We look for a crystal with a band gap of 1.18 eV, give or take 0.10 eV, among 14 crystals that contain nitrogen. The calculations use SCAN in VASP and are done for one candidate at a time. A relaxation with PBE preceded these calculations and provided the crystal structures.

The table below lists the candidates with their mean atomic mass, which is already known.

| candidate | structure | mean atomic mass (u) |
|---|---|---|
| SiGeN2O | Cm | 28.9 |
| ScAl5Ga2N8 | P-42m | 27.0 |
| Al2In4Sb3N3 | Cm | 76.7 |
| WMo3N4 | P-3m1 | 66.0 |
| Zr3Si3N8 | Pm | 33.6 |
| ZrHfNbN3 | P3m1 | 67.4 |
| YAlIn2N4 | Cm | 50.2 |
| ScInN2 | Amm2 | 46.9 |
| Al2Ga2AsN3 | P3m1 | 38.8 |
| TiNb2N3 | P-3m1 | 45.9 |
| HfMo5CN5 | P3m1 | 61.7 |
| ScGaIn3N5 | R3m | 52.9 |
| Sc2InN3 | P-3m1 | 41.1 |
| Sc3AlN4 | Pm | 27.2 |

Earlier calculations on crystals that contain nitrogen show that the band gap mostly decreases as the mean atomic mass increases. This rule, which we apply only to crystals that contain nitrogen, guides the choice. For the first candidate, Al2In4Sb3N3, we obtain a band gap of 0.00 eV. Too low. We therefore choose HfMo5CN5, whose mean atomic mass is lower (61.7 u), and find 0.00 eV. We are below the target, so we move to ScInN2, with a lower mean atomic mass of 46.9 u. Its result is 1.24 eV. That matches the target of 1.18 eV, and the search is complete.